### Search among crystals that contain germanium by band gap

This section searches 10 crystals that contain germanium for one with a band gap of 1.86 eV, within 0.20 eV, calculating one candidate at a time with LDA in GPAW 26.7.0. Structural relaxation preceded the calculations and was done with PBE.

For each candidate, the table gives the known mean atomic mass.

```
candidate          mean atomic mass (u)
Zr2HfGeO8 (P1)                       47
SiGeC4N8 (P-43m)                     19
HfNbGe2O8 (P-4m2)                    45
ZrGeO4 (Cmmm)                        38
Ni3PtSi3Ge (Pm)                      66
Li8GePbO8 (Amm2)                     26
Si7Ge4Sn3 (Cm)                       60
Zr2Si2GeSnN8 (Pm)                    39
Zn5Ge (R32)                          67
Ti4Si3Ge (Cmmm)                      44
```

Guiding the choice is a trend seen in earlier results for crystals that contain germanium: a higher mean atomic mass mostly goes with a smaller band gap.

A first calculation, for Si7Ge4Sn3, yields a band gap of 0.16 eV.

Too low. Moving to a lower mean atomic mass, the next choice is Ti4Si3Ge (44 u), which yields 0.00 eV.

The result for Ti4Si3Ge moved away from the target, against the rule of thumb, so the mean atomic mass is not all that counts. The search continues. Since the result is too low, the next candidate has a lower mean atomic mass. Li8GePbO8, with 26 u, gives 1.85 eV.

The target of 1.86 eV is met within the tolerance by this crystal, and no further candidates are needed.